The goal is the pressure at which Ru (hcp) has a lattice parameter c of 4.2513 Å, to within 0.0030 Å. Runs use PBE in CP2K. Runs are restricted to 0, 4, 8, 12 and 16 GPa, and no other settings can be requested.

A first run at 0 GPa yields 4.3097 Å. The current result is too high, and pressure usually shortens the lattice parameters. The search therefore moves to 4 GPa and obtains 4.2935 Å. A linear estimate from the last two points puts the target near 14.4 GPa. We run at 16 GPa, the closest setting, and get 4.2503 Å. With this result inside the tolerance, the search is complete.